**Adjusting the density of ScGeSbTe4 (I-4m2) by varying the strain along [001] under uniaxial stress**

This section shows how the strain along [001] under uniaxial stress needed for a density of 5.75 g/cm³ in ScGeSbTe4 (I-4m2) can be found by calculation. We accept a deviation of 0.01 g/cm³ and use PBE in GPAW. The calculations can be carried out only at the following settings: -0.75, 0, +0.75 and +1.5 %.

The first run, at −0.75 %, gives 5.78 g/cm³. The current value is too high. From physics we expect the following: stretching a crystal usually lowers its density. Following this, we continue with +0.75 % and obtain 5.70 g/cm³. If we draw a straight line through the last two runs, it meets the target at roughly −0.19 %. We therefore take the nearest available setting, 0 %, and obtain 5.74 g/cm³. The value agrees with the target of 5.75 g/cm³ within the tolerance, which concludes the search after three runs.